Finding the right mean nearest-neighbour distance among crystals that contain palladium

We look for a crystal with a mean nearest-neighbour distance of 2.0859 Å, within 0.0300 Å, among 15 crystals that contain palladium, calculating one candidate after another with PBE in VASP. The table below gives the mean atomic mass, already known, for each of the candidates.

```json
[
  {"candidate": "KNaPdH4", "structure": "I-4m2", "mean atomic mass (u)": 25},
  {"candidate": "Cd3HgPd3Sn", "structure": "Pm", "mean atomic mass (u)": 122},
  {"candidate": "Ni3Pd3Si2Ge", "structure": "P-6", "mean atomic mass (u)": 69},
  {"candidate": "Cs2NiPd2Se4", "structure": "Fmmm", "mean atomic mass (u)": 95},
  {"candidate": "Pd6SiGe2", "structure": "P-6", "mean atomic mass (u)": 90},
  {"candidate": "SrZnPdSn2", "structure": "I-4m2", "mean atomic mass (u)": 99},
  {"candidate": "Ta6PdPt", "structure": "P4/mmm", "mean atomic mass (u)": 173},
  {"candidate": "Fe4Pd", "structure": "R-3m", "mean atomic mass (u)": 66},
  {"candidate": "Fe2Co3Ni2Pd", "structure": "Pmm2", "mean atomic mass (u)": 64},
  {"candidate": "YbPdBi", "structure": "half-Heusler", "mean atomic mass (u)": 163},
  {"candidate": "Co3Pd", "structure": "R-3m", "mean atomic mass (u)": 71},
  {"candidate": "Li2AgAuPd2O4", "structure": "Pmm2", "mean atomic mass (u)": 60},
  {"candidate": "PdPtSi", "structure": "P-43m", "mean atomic mass (u)": 110},
  {"candidate": "Ni2Pd", "structure": "I4/mmm", "mean atomic mass (u)": 75},
  {"candidate": "ZnCuPd2Ir4B4", "structure": "P1", "mean atomic mass (u)": 96}
]
```

Among crystals that contain palladium, a higher mean atomic mass has usually gone hand in hand with a larger mean nearest-neighbour distance. That pattern steers the search.

The search opens with Cs2NiPd2Se4, and the result is 2.6952 Å. To bring the value down, the next choice has a lower mean atomic mass: KNaPdH4, at 25 u, giving 1.9595 Å. To bring the value up, the next choice has a higher mean atomic mass: Fe2Co3Ni2Pd, at 64 u, giving 2.5004 Å. Too high, so we turn to a lower mean atomic mass, choosing Li2AgAuPd2O4 (60 u), which gives 2.0717 Å. That settles it: this is the crystal that meets the target of 2.0859 Å.